Dependence of the band gap of Na2AsPH8O10 (Pm) on pressure

Calculations with revPBE in Quantum ESPRESSO 7.5 are used to determine the pressure at which Na2AsPH8O10 (Pm) has a band gap of 4.86 eV, within 0.02 eV. The geometries come from an earlier relaxation with r2SCAN. Runs can be carried out at 0, 3, 6 and 9 GPa, and at no other settings.

The first run, at 0 GPa, gives 4.70 eV. Because the opening run at the extreme end of the range already produced a value below the target, the search could move in one direction only. At 3 GPa the result was 4.87 eV. Since the target of 4.86 eV is met within the tolerance, the search stops here. An interpolation between the calculated points places exactly 4.86 eV at about 2.82 GPa.